# Controlling the volume per atom of TiC (rock salt) with the pressure

Runs with PBE in CP2K were used to locate the pressure at which the volume per atom of TiC (rock salt) equals 10.188 Å³ to within 0.020 Å³. We can run the calculations at 0, 3, 6 and 9 GPa and at no other setting.

At 3 GPa, the first calculation gives 10.072 Å³. So far the value is too low. The next setting follows from the fact that pressure lowers the volume per atom, which points to 0 GPa. Its result is 10.190 Å³. That meets the target within the tolerance, and the search ends there.